The aim is to find the strain along [111] under uniaxial stress at which IrSb3 (Im-3) reaches a transverse strain of -0.228 %, to within 0.050 %. We use MACE-MPA-0+D3(BJ) calculations, run in MACE. The workflow supports runs at -1.6, -0.8, +0.8 and +1.6 % and at no other settings.

The first run, at -1.6 %, gives 0.510 %. So far the result is too high. We know that a crystal that is stretched in one direction usually shrinks across it, and that points the search toward -0.8 %. The run with -0.8 % gave 0.253 %. A straight line through the last two runs reaches the target at about +0.70 %. The nearest available setting is +0.8 %, which gives -0.247 %. This is close enough to the target of -0.228 %, and the search ends after three runs.